Here 15 crystals that contain germanium are checked one at a time for a minimum direct gap of 0.93 eV, to within 0.03 eV, using PBEsol in GPAW 26.7.0. The geometries used here had been relaxed with rev-vdW-DF2 first.

For guidance, here is the known mean atomic mass of each candidate.

| candidate | mean atomic mass (u) |
|---|---|
| GeTe (rock salt) | 100.11 |
| GaGe2SbS5 (P3m1) | 55.23 |
| Ge4Se3S (Pmm2) | 69.94 |
| Ge2SeS (P2_1/m) | 64.07 |
| Ge7SnSe6S2 (Pm) | 72.82 |
| Ge2Sn2Te3Se (Pm) | 105.56 |
| Ge3SnSe2S2 (Pm) | 69.83 |
| Ge2SeS (Pmn2_1) | 64.07 |
| GeSnSeS (Pm) | 75.59 |
| GeTe (Pnma) | 100.11 |
| Ge2SbS2I3 (Cmcm) | 88.98 |
| Ge2Sb2Te5 (P-3m1) | 114.09 |
| ScGe2SbS5 (P3m1) | 52.48 |
| GeBi3SbS7 (P3m1) | 87.15 |
| Ge2SnTeSe2 (P3m1) | 91.59 |

In earlier results for crystals that contain germanium, the minimum direct gap was mostly smaller where the mean atomic mass was higher. This helps decide which candidate to try.

For GeTe (Pnma), the first candidate, the calculation gives 0.40 eV. The last result sits below the target. Next comes Ge2SeS (P2_1/m), with its lower mean atomic mass of 64.07 u, and it gives 1.02 eV. Drawing a straight line through the last two results, the target should lie near a mean atomic mass of 69.30 u. The closest remaining candidate is Ge3SnSe2S2 (69.83 u), which gave 0.95 eV. That fits the target of 0.93 eV. The crystal is found after three runs.